Screening crystals of four elements for a target maximum zone-centre phonon frequency without LO shift

This search covers 12 crystals of four elements. The target is a maximum zone-centre phonon frequency without LO shift of 837.2 cm⁻¹, within 20.0 cm⁻¹. PET-MAD-S 1.6 calculations in UPET 0.3.1 are run for one candidate at a time.

Earlier calculations give the volume per atom for every candidate. The following table lists them.

```
candidate	structure	volume per atom (Å³)
AlCuNF	P3m1	11.6
TiWGeC	R3m	13.4
Mg2ZnCdS4	Cm	22.5
LaYNi2Se6	P4/mmm	20.9
CsSrBrCl2	P4/mmm	38.4
MgGe2SnN4	Cm	13.3
Y6ZnGaC2	Fm-3m	23.0
ZrCdCu2Te4	Aem2	30.3
AlCuMo2O8	P2	10.3
TiTaNbC3	P3m1	10.9
Be2Cd2Te3Se	R3m	27.0
Sn2Pb2SeS3	R3m	26.4
```

Within crystals of four elements, the volumes per atom and maximum zone-centre phonon frequencies without LO shift from earlier results mostly move in opposite directions. A larger volume per atom thus points to a lower maximum zone-centre phonon frequency without LO shift. This guides which candidate is tried next. The first candidate is AlCuNF. Its maximum zone-centre phonon frequency without LO shift comes out as 780.3 cm⁻¹. The result falls short of the target. So we choose AlCuMo2O8, whose volume per atom is smaller at 10.3 Å³. Its result is 826.1 cm⁻¹. This is the crystal that was looked for. No further candidates need to be checked.